### Finding a crystal with a chosen electron affinity among films that contain oxygen

Which of 10 films that contain oxygen has an electron affinity of 3.6 eV, within 0.1 eV? To answer this, candidates are calculated one after another with LDA+U in SIESTA. The crystal structures had been relaxed with PBEsol before these calculations.

Values of band gap from earlier calculations are collected for all candidates in the following table.

| candidate | crystal structure | film | band gap (eV) |
|---|---|---|---|
| MgV2O6(110) | C2/m | 13.0 Å | 2.37 |
| TiO2(001) | Pbcn | 7.3 Å | 2.40 |
| Cu2O(111) | Pn-3m | 4.9 Å | 1.05 |
| Sr2HfTiO6(100) | I4/m | 8.4 Å | 3.25 |
| Sr2ZrTiO6(100) | I4/m | 11.2 Å | 3.26 |
| MgTi2O5(001) | Cmcm | 15.0 Å | 2.59 |
| NiWO4(110) | P2/c | 7.1 Å | 1.64 |
| TaVO5(010) | P2_1/m | 7.4 Å | 1.73 |
| ZrTiO4(100) | Pmma | 9.7 Å | 2.61 |
| HfTiO4(001) | P2_1 | 15.2 Å | 2.91 |

Among films that contain oxygen, a larger band gap has mostly come with a smaller electron affinity in earlier results. The search used this to decide which candidate to try.

We start with MgV2O6(110), which gives an electron affinity of 5.2 eV.

Because this is too high, we move to a larger band gap and calculate Sr2ZrTiO6(100), whose band gap is 3.26 eV. This gives 2.9 eV.

A straight line through the last two results puts the target at a band gap of about 2.99 eV. Of the remaining candidates, HfTiO4(001) comes nearest (2.91 eV), and it gives 1.5 eV.

HfTiO4(001) moves the result away from the target instead of closer, so other factors besides the band gap matter. The search goes on. Since the value is too low, the next candidate is MgTi2O5(001), with a smaller band gap of 2.59 eV. Its result is 3.6 eV.

The search stopped here, since this crystal gives the required value within the tolerance.